# Which of the crystals that contain chlorine had the wanted density

To find which of 10 crystals that contain chlorine reached a density of 6.456 g/cm³, within 0.100 g/cm³, candidates were calculated singly with PBE+D4 in VASP. Before the search, the mean atomic mass was on hand for all candidates:

```
candidate         structure  mean atomic mass (u)
CsPbCl3    cubic perovskite                    89
TlCl              CsCl type                   120
LiCl              rock salt                    21
NaCl              rock salt                    29
RbCl              rock salt                    60
KCl             zinc blende                    37
WCl6                    R-3                    57
SnCl               wurtzite                    77
AlCl              rock salt                    31
SrCl2                   R3m                    53
```

The choice of candidates drew on a pattern seen earlier in crystals that contain chlorine: where the mean atomic mass was higher, the density was mostly higher as well.

1. First came SnCl, and its density turned out to be 5.053 g/cm³.
2. With the result too low, the next pick was CsPbCl3, whose mean atomic mass was higher at 89 u. It gave 4.058 g/cm³.
3. Contrary to the rule of thumb, CsPbCl3 took the value further from the target. The mean atomic mass alone did not decide the outcome, and the search continued. With the result too low, the next pick was TlCl, whose mean atomic mass was higher at 120 u. It gave 6.463 g/cm³.

This crystal met the target, and the search ended there.